Among 9 crystals of space group I4/mmm, we looked for a crystal whose basal-plane phonon-limited resistivity at 300 K came to 30.6 μΩ cm, to within 0.8 μΩ cm, running PBEsol in the unnamed plane-wave code for one candidate at a time. Here is the Drude plasma energy for each candidate, as known from earlier calculations.

```
candidate,Drude plasma energy (eV)
SrRh2P2,4.4
Ag3Pd,7.3
Zr3C2N,5.3
WGe2,3.4
BaRh2P2,4.3
CaNi2P2,4.7
Ti3C2N,5.2
Hf3C2N,5.7
LaRu2Si2,4.3
```

The choice was guided by earlier results for crystals of space group I4/mmm, where those with a higher Drude plasma energy mostly had a lower basal-plane phonon-limited resistivity at 300 K.

The search began with Hf3C2N, at 12.2 μΩ cm.

That was too low, so the next crystal had a lower Drude plasma energy. It was BaRh2P2, with 4.3 eV, and it gave 30.1 μΩ cm.

That matched the target of 30.6 μΩ cm, and the search ended after two runs.